Target: a volume per atom of 23.470 Å³ for GaAlAs2 (P-4m2), within 0.040 Å³. Variable: biaxial strain in the (001) plane. Method: PET-OMat-S in UPET. The calculations can be done at -1.6, -0.8, 0, +0.8 and +1.6 % and at no other setting.

The search begins at 0 %, with a result of 23.676 Å³. Because stretching a crystal usually gives it more volume and the current value is too high, the next setting to try is -1.6 %. This yields 23.250 Å³. The last two runs define a straight line. It hits the target near -0.77 %. The run at -0.8 %, the nearest setting, gives 23.464 Å³. The tolerance is met. The search stops here.